The question is which of 13 crystals that contain carbon has a minimum direct gap of 0.618 eV, within 0.100 eV. The minimum direct gap is calculated with LDA in Quantum ESPRESSO, one candidate at a time. From earlier calculations we already know the volume per atom of each candidate:

| candidate | volume per atom (Å³) |
|---|---|
| Si3PbC4 (P3m1) | 11.823 |
| Sn2CO2 (I-4m2) | 13.808 |
| SnC (P6_3mc) | 15.594 |
| ZrSiC2 (R3m) | 12.877 |
| ZrSiC2 (P6_3mc) | 12.914 |
| MgC2 (C2/m) | 11.450 |
| GeSiC2 (P-4m2) | 10.854 |
| Ti3SnC4 (P-43m) | 13.283 |
| GeSiC2 (P-6m2) | 14.296 |
| Mg3TeC (Pm-3m) | 17.163 |
| HfSi5C6 (P3m1) | 10.950 |
| CO2 (Fd-3m) | 10.309 |
| SiC (R-3m) | 10.698 |

Among crystals that contain carbon, a larger volume per atom has mostly gone together with a smaller minimum direct gap in earlier results, and we can use that to pick candidates. The calculation for HfSi5C6, the first candidate, gives 1.132 eV. Too high. A larger volume per atom should help, so Si3PbC4 is next, with a volume per atom of 11.823 Å³, and it gives 1.188 eV. So Si3PbC4 didn't follow the trend. Its result is further off, and the volume per atom is evidently not all that counts. We are above the target, so I chose ZrSiC2 (P6_3mc), which has a larger volume per atom (12.914 Å³). The calculation gives 0.605 eV. So this crystal is the one, found after three runs.